## Status of the search among crystals of space group F-43m that contain gold for a wanted elastic constant C12

Among 11 crystals of space group F-43m that contain gold, I am looking for one with an elastic constant C12 of 96 GPa, within 2 GPa. I calculate the elastic constant C12 one candidate at a time with PET-OMat-S in UPET.

Earlier calculations already provide the mean nearest-neighbour distance of each candidate. I list these values here.

```
candidate  mean nearest-neighbour distance (Å)
LiAlAgAu                                  2.76
NiCuAuSn                                  2.74
LuScGaAu                                  3.00
LiInCuAu                                  2.75
YMgInAu                                   3.07
InAuPdSn                                  2.99
LaMgAlAu                                  3.11
AuHg2Bi                                   3.17
LiTlCuAu                                  2.80
LiAlCuAu                                  2.64
LiGaCuAu                                  2.66
```

To choose the next candidate, I relied on earlier results for crystals of space group F-43m that contain gold: in these, a larger mean nearest-neighbour distance mostly comes with a lower elastic constant C12. The first calculation, for LiInCuAu, gives 76 GPa. The value is too low. So the next pick is LiAlCuAu, whose mean nearest-neighbour distance is smaller, at 2.64 Å. It gives 96 GPa. This crystal is the one that matches the target of 96 GPa, so the search is complete.